Screening crystals that contain niobium by shear modulus

The search covers 11 crystals that contain niobium. Target: a shear modulus of 38.9 GPa, within 5.0 GPa. Each candidate is calculated in turn, with PET-OMat-S in UPET.

The formation energy of every candidate is known from earlier calculations. It is listed below.

\begin{tabular}{lrr}
\hline
candidate & structure & formation energy (eV/atom) \\
\hline
Nb2AlAsS4 & P-3m1 & -0.7212 \\
HfNbSi4 & Amm2 & -0.4826 \\
ZrHfNb2N4 & Pmc2\_1 & -1.4108 \\
TiNbSi2Ge2 & C2 & -0.4473 \\
NbWSi4 & Cmmm & -0.3868 \\
Ta2NbMoP4 & P3m1 & -0.8639 \\
TiTa2Nb3C6 & Pm & -0.6462 \\
Ti4NbN5 & I4/m & -1.6133 \\
Hf3NbC4 & Pm-3m & -0.9011 \\
NbGaBi & Cc & 0.0111 \\
Ta2Nb3C5 & P-6m2 & -0.1782 \\
\hline
\end{tabular}

Earlier results cover crystals that contain niobium. In these, the shear modulus is mostly lower where the formation energy is higher. The search uses this as a guide. The opening candidate, NbWSi4, yields 137.7 GPa. Too high. NbGaBi, with a higher formation energy of 0.0111 eV/atom, comes next. It yields 41.6 GPa. This crystal meets the target of 38.9 GPa. The search stops.